The strain along [0001] under uniaxial stress is varied until the density of TiSn2SeS5 (P3m1) equals 4.363 g/cm³ to within 0.004 g/cm³. Each run is a calculation with MACE-MPA-0+D3(BJ) in MACE. Runs can be carried out at 0, +0.75, +1.5 and +2.25 % only.

At 0 %, the starting point, the calculation returns 4.452 g/cm³.

With the value too high, the relation that stretching a crystal usually lowers its density determines the side on which to continue. The run at +0.75 % returns 4.423 g/cm³.

The straight line through the two latest results crosses the target at about +2.30 %. Accordingly, the next run is made at +2.25 %, the closest available setting. It gives 4.365 g/cm³.

This is sufficiently close to 4.363 g/cm³, and the search concludes at this point.

The runs described above are listed below in the order in which they were performed.

```
strain (%)  density (g/cm³)
0                     4.452
0.75                  4.423
2.25                  4.365
```